### Finding the share of Ni replaced by Pt at which AlNi3 (Cu3Au type) reaches a target transverse speed of sound

We want the share of Ni replaced by Pt at which AlNi3 (Cu3Au type) has a transverse speed of sound of 2.188 km/s, give or take 0.060 km/s. To find it we run PET-OMat-S calculations with UPET. Keep in mind, though, that runs are possible at 0, 16.7, 50, 83.3 and 100 % and nowhere in between.

Beginning at 83.3 %, the result is 2.302 km/s. That is too high, and from a single run we can't tell which way to move, so the second run goes at 50 %. It gives 2.565 km/s.

Following a straight line through the last two results lands us near 98 %. Running at the closest setting, 100 %, we get 2.152 km/s. That is within the tolerance of the target, so the search stops here.